### A target formation energy among crystals that contain silver

We search 14 crystals that contain silver for a formation energy of 0.4953 eV/atom, with a tolerance of 0.0700 eV/atom. Candidates are calculated one by one using PET-OMAD-S in UPET.

Previous calculations provide the volume per atom of each candidate. The table lists them.

\begin{tabular}{lr}
\hline
candidate & volume per atom (Å³) \\
\hline
Cd2AgAu (Heusler) & 18.15 \\
Ag2HgI4 (P-42m) & 36.48 \\
Cs2AgBiCl6 (Fm-3m) & 30.42 \\
AgMo (Pmma) & 15.77 \\
AlAg2Pt2As (P4mm) & 16.81 \\
BeAg2SiS4 (P1) & 18.62 \\
Li4Ag2PbBi (R3m) & 18.58 \\
ScAgSeS (R3m) & 19.75 \\
LiAl3Ag2Te6 (P31m) & 26.17 \\
GaAgTe2 (I-42d) & 30.00 \\
SrZn2Ag2 (I4/mmm) & 20.82 \\
MgCuAg (Imma) & 16.27 \\
AgW3 (Cu3Au type) & 15.65 \\
BaSr3Ag8As8 (I4/mmm) & 21.84 \\
\hline
\end{tabular}

Within crystals that contain silver, earlier results show that the formation energy is mostly lower when the volume per atom is larger. Candidates are chosen with this in mind.

The search begins with Cs2AgBiCl6, which gives -1.3855 eV/atom.

We need a higher value and therefore a smaller volume per atom. The next candidate, AgMo (15.77 Å³), yields 0.4920 eV/atom.

With this result the target of 0.4953 eV/atom is met, and the search among the crystals is complete.